HfMoSi (Pnma): solving for the thickness of a film with (001) faces that yields a given work function

The question here is at which thickness of a film with (001) faces the work function of HfMoSi (Pnma) reaches 4.43 eV, within 0.01 eV. We answer it with PBEsol calculations in GPAW. The set of settings that can be run is fixed to 4.1, 8.1, 12.2 and 16.3 Å.

We start at 8.1 Å and get 4.37 eV. Since the result falls short and a single run shows no direction, we check 4.1 Å as well. There the value is 4.44 eV. The result falls within the tolerance, which completes the search.